Among 11 crystals of two elements, I looked for a transverse speed of sound of 1.68 km/s to within 0.04 km/s, calculating one candidate at a time with SevenNet-0 in SevenNet. For every candidate, the mean atomic mass is already known:

```
candidate     structure  mean atomic mass (u)
ZrP           rock salt                  61.1
Pd2Si      antifluorite                  80.3
ZrRu          CsCl type                  96.1
Zn3W         Cu3Au type                  95.0
AlPd               R-3m                  66.7
Fe3Sn        Cu3Au type                  71.6
GeSn        zinc blende                  95.7
W3Sb7             Im-3m                 140.4
SiSn3             P-4m2                  96.1
Co3Rh            Cmc2_1                  69.9
LiGd          CsCl type                  82.1
```

To pick the next candidate, I leaned on a pattern seen in earlier results for crystals of two elements: where the mean atomic mass is higher, the transverse speed of sound is mostly lower.

The first candidate is ZrP, and its transverse speed of sound comes out as 3.28 km/s.

The value is too high, so the next candidate has a higher mean atomic mass: W3Sb7, at 140.4 u, giving 1.71 km/s.

So this is the crystal the search was meant to find.